Pressure as a means of setting the density of Si11Ge3 (Imm2)

This section determines the pressure at which Si11Ge3 (Imm2) attains a density of 3.044 g/cm³, within 0.009 g/cm³, using r2SCAN+rVV10 calculations carried out in VASP 6.6.1. Calculations are available at 0, 1.5, 3 and 6 GPa and at no other settings.

A first calculation is made at 3 GPa and returns 3.132 g/cm³.

With the current result too high, the next step follows from the fact that pressure raises the density. That step is 1.5 GPa, and its value is 3.087 g/cm³.

A straight line through the last two runs reaches the target at about 0.1 GPa. The nearest available setting is 0 GPa, which gives 3.040 g/cm³.

The target of 3.044 g/cm³ is thereby met within the tolerance, after three runs in all.